**Finding a crystal with a chosen elastic constant C12 among crystals that contain zirconium**

To find which of 17 crystals that contain zirconium has an elastic constant C12 of 34.6 GPa within 8.0 GPa, candidates are calculated one at a time with MACE-MPA-0 in MACE.

The following values of volume per atom come from earlier calculations on the candidates.

```
candidate           volume per atom (Å³)
MgZr2ZnO6 (R3)                      12.1
Zr5Al2C3 (R-3m)                     16.5
ZrGeO4 (I-4m2)                      13.0
ZrAlNi2 (P6_3/mmc)                  14.7
ZrHfTiN3 (I4mm)                     11.3
ZrTiGe (P-62m)                      18.0
ZrHfO4 (R-3m)                       11.2
ZrHfSi2O8 (I-4m2)                   11.2
Zr3HfN4 (I4/mmm)                    12.1
ZrMnF6 (Fm-3m)                      18.3
ZrRuN2 (P4/mmm)                     11.1
BaZrAl2O6 (P4/mmm)                  10.9
ZrSi5Ge2C4 (R3)                     14.0
ZrTi5O6 (P-62m)                     10.6
ZrTaNb4N6 (P3m1)                    11.1
ZrCdO3 (R32)                        13.9
Mg7Zr (Fm-3m)                       22.8
```

Earlier results for crystals that contain zirconium show that those with a larger volume per atom mostly have a lower elastic constant C12. This guides the choice of the next candidate. The first candidate is BaZrAl2O6, with an elastic constant C12 of 153.6 GPa. Since the value is too high, the search turns to a larger volume per atom, choosing ZrTiGe (18.0 Å³). It gives 96.7 GPa. To bring the value down, a crystal with a larger volume per atom is chosen: Mg7Zr, at 22.8 Å³. It gives 37.0 GPa. With this result the target is met, and the search among the crystals is complete.